We look for the thickness of a film with (110) faces that brings the band gap of SnS2 (I-42d) to 1.38 eV, to within 0.01 eV, calculating with rVV10 in VASP. Before these calculations, the structures were relaxed with a different method, PBE. The settings available for the runs were 8.7, 10.9, 13 and 15.2 Å, and no others.

We start at 8.7 Å, which gives 1.48 eV.

Because the starting setting was already at the edge of the range, a result that is too high leaves the search with only one direction to move in. Trying 13 Å next gives 1.38 eV. The result is within the tolerance, so the search is complete after two runs in total.